# Finding the biaxial strain in the (0001) plane that gives GaInAsN (R3m) a chosen density

Goal: a density of 6.015 g/cm³ for GaInAsN (R3m), within 0.010 g/cm³, by choosing the biaxial strain in the (0001) plane. Method: PBE, run in VASP. Only the settings -3, -2, -1 and 0 % are open to us.

The starting point is 0 %. There the value is 5.767 g/cm³. At this point the value is too low. A known fact helps here: stretching a crystal usually lowers its density. It points the search toward −2 %. The value for −2 % is 5.937 g/cm³. By a linear estimate, the target lies at about −2.9 %. The nearest setting available is −3 %, which yields 6.022 g/cm³. This falls within the tolerance. No further runs are needed.